For Ni7Si2Ge2 (P3m1), we are looking for the pressure that gives a volume per atom of 11.354 Å³ within 0.020 Å³. Each run is an r2SCAN calculation in VASP. The available settings are 0, 3, 6 and 9 GPa, and nothing in between can be run.

The first run, at 3 GPa, gives 11.534 Å³.

Our current value is too high, and pressure lowers the volume per atom. That tells us which side to search, so the next setting was 9 GPa, giving 11.215 Å³.

Drawing a straight line through the last two results puts the target near 6.4 GPa. We ran the closest available setting, 6 GPa, and got 11.367 Å³.

This meets the target of 11.354 Å³ within the tolerance, and the search is finished.